We have 10 crystals of three elements and want the one whose mean nearest-neighbour distance is 2.78 Å, give or take 0.04 Å. Using HISS in the unnamed code, we compute the mean nearest-neighbour distance candidate by candidate.

The table below gives the mean atomic mass of each candidate, which is known beforehand.

| candidate | structure | mean atomic mass (u) |
|---|---|---|
| Al2PtIr | Heusler | 110 |
| CoPtO2 | R-3m | 72 |
| Sn2Pb3S5 | R-3m | 102 |
| MgHg4Te5 | I-4m2 | 146 |
| Y3Zn2Ag | P4/mmm | 84 |
| Bi2SeO2 | I4/mmm | 106 |
| Pd3PtSi4 | Pm | 78 |
| ScNbO4 | P2/c | 34 |
| CoNiO2 | R-3m | 37 |
| B2AsP | Cm | 32 |

Earlier results for crystals of three elements show that those with a higher mean atomic mass mostly have a larger mean nearest-neighbour distance. We use this to guide the choice.

1. Our first calculation, for CoNiO2, gives 1.83 Å.
2. Below the target, so we choose Al2PtIr, whose mean atomic mass of 110 u is higher, and obtain 2.61 Å.
3. The value is too low. Going to a higher mean atomic mass, the next candidate is MgHg4Te5 at 146 u, giving 2.81 Å.

This crystal meets the target, and we stop after three runs.